The task is to find the thickness of a hydrogen-capped film with (111) faces at which the band gap of Ge (diamond) reaches 0.32 eV, within 0.01 eV. We answer this with WC calculations in GPAW 26.7.0. The geometries come from an earlier relaxation with PBEsol. Calculations are limited to this set: 9.8, 13.1, 16.4 and 19.7 Å.

Starting at 9.8 Å, we obtain 0.44 eV.

The first run used the setting at one end of the range, and its result was already too high. That leaves only the settings on one side, so the next run uses 13.1 Å, which gives 0.33 eV. This value is close enough to the target, and we stop after two runs.